Goal of this workflow: among 13 crystals of space group P4/mmm, find one whose maximum zone-centre phonon frequency without LO shift is within 20.00 cm⁻¹ of 103.14 cm⁻¹. The candidates are calculated one at a time in UPET 0.3.1 at the PET-OMat-S level.

The following table gives the mean atomic mass of each candidate, known before the search starts.

```
candidate	mean atomic mass (u)
Mn6FePtN2	60.86
CoCu2Ag	73.47
CsYZr2O6	50.03
La2CdCu	113.44
Mn3NiAs	59.69
Al4Co2NiPt	59.95
Ti2VSi	43.69
TaVRh2	109.43
CsYV2O6	41.97
Mn6Cd2CN	58.05
TiAl6W	49.20
Ca2VSnO6	34.58
Al5AgWMo	65.32
```

Previous results for crystals of space group P4/mmm show maximum zone-centre phonon frequency without LO shift mostly decreasing as mean atomic mass increases, so the candidates are chosen with that in mind.

To begin, we calculate CsYV2O6 and obtain 765.60 cm⁻¹.

The result is above the target. Next is La2CdCu, whose mean atomic mass is higher at 113.44 u, and it comes out at 104.99 cm⁻¹.

This is the crystal we were looking for, and the search ends here.